Which of the crystals of two elements has the band gap we are after?

This example shows how to search 13 crystals of two elements for a band gap of 2.00 eV, to within 0.20 eV, by calculating the band gap of one candidate at a time with PBE0 in VASP 6.6.1. A separate method, PBE+D3(BJ), was used to relax the crystal structures before these calculations were run.

The table below lists the mean atomic mass of each candidate, which is already known.

\begin{tabular}{lrr}
\hline
candidate & structure & mean atomic mass (u) \\
\hline
SiO2 & I4/mcm & 20.03 \\
Sb2Se3 & Pnma & 96.09 \\
AsF5 & I4/m & 28.32 \\
HfCl4 & P2/c & 64.06 \\
InP & R-3m & 72.90 \\
CuI & P4/nmm & 95.22 \\
SnCl4 & P2/c & 52.10 \\
Sb2S3 & P-3m1 & 67.94 \\
ZnO & P4\_2/mnm & 40.69 \\
TiF4 & I4/mmm & 24.77 \\
SnH4 & Pban & 24.55 \\
HgF2 & rutile & 79.53 \\
SnI4 & P2/c & 125.26 \\
\hline
\end{tabular}

In earlier results for crystals of two elements, the mean atomic mass and the band gap mostly move in opposite directions, with a higher mean atomic mass going with a smaller band gap. This tells us which candidate to pick.

1. The search starts with AsF5, for which we obtain 6.79 eV.
2. Since the value is too high, we look for a higher mean atomic mass. Sb2Se3 has 96.09 u, and its result is 1.94 eV.

This lies within the tolerance, so we have found our crystal after two runs.